### A target band gap among crystals of space group P1

Among 13 crystals of space group P1, I searched for one whose band gap is 5.875 eV to within 0.200 eV. Each candidate was calculated separately with HSE06 in the unnamed plane-wave code. I took the structures from an earlier relaxation at the r2SCAN level. Below, each candidate is shown with its mean atomic mass, known in advance.

<table>
<tr><th>candidate</th><th>mean atomic mass (u)</th></tr>
<tr><td>SiSn3Se7S</td><td>81</td></tr>
<tr><td>Si3SnSe7S</td><td>66</td></tr>
<tr><td>PtSi3P2</td><td>57</td></tr>
<tr><td>Si3GeN4O2</td><td>24</td></tr>
<tr><td>InCuSeS</td><td>72</td></tr>
<tr><td>Ti5V3O16</td><td>27</td></tr>
<tr><td>Al3Co8Si5</td><td>43</td></tr>
<tr><td>AlIn5SbAs3P2</td><td>84</td></tr>
<tr><td>Al2InB3Sb5As</td><td>74</td></tr>
<tr><td>SiGe3N4O2</td><td>33</td></tr>
<tr><td>HfZn3AlGa2</td><td>77</td></tr>
<tr><td>TiV7O16</td><td>28</td></tr>
<tr><td>ScGaSiGeO7</td><td>30</td></tr>
</table>

For crystals of space group P1, earlier results show that a higher mean atomic mass mostly goes with a smaller band gap, and I choose the next candidate on that basis.

1. Starting candidate: HfZn3AlGa2, result 0.000 eV.
2. The result is below the target. Next came Ti5V3O16, with a lower mean atomic mass of 27 u, which gave 2.336 eV.
3. Since the value falls short of the target, I took Si3GeN4O2, whose mean atomic mass is lower at 24 u. The result was 5.926 eV.

With this result inside the tolerance, I have found the crystal, after three runs.